## Target minimum direct gap search across crystals that contain tungsten

We go through 9 crystals that contain tungsten one at a time, computing the minimum direct gap with PBE in CP2K 2026.2, until one lands within 0.03 eV of 0.61 eV. The structures come from an earlier relaxation with PBE+D3(BJ), a different method from the one used here. Known beforehand for all candidates, the mean atomic mass is:

| candidate | structure | mean atomic mass (u) |
|---|---|---|
| W3MoSe2S6 | P3m1 | 83.1 |
| WMoSeS3 | Cm | 75.8 |
| W3MoSe8 | Pmm2 | 106.6 |
| W2Te3Se | P-3m1 | 138.2 |
| W2Se3S | P2/m | 106.1 |
| WSeS | P6_3mc | 98.3 |
| W2SeS3 | Cm | 90.5 |
| WTeSe | R3m | 130.1 |
| WMo3Te4Se4 | P3m1 | 108.2 |

Within crystals that contain tungsten, earlier results show that a higher mean atomic mass mostly means a smaller minimum direct gap. The search relies on this rule for these crystals only. First candidate: W2SeS3. Its minimum direct gap comes out at 1.52 eV. Above target, so a higher mean atomic mass is next: W2Te3Se (138.2 u) gives 0.62 eV. This is the crystal we want, and the search ends.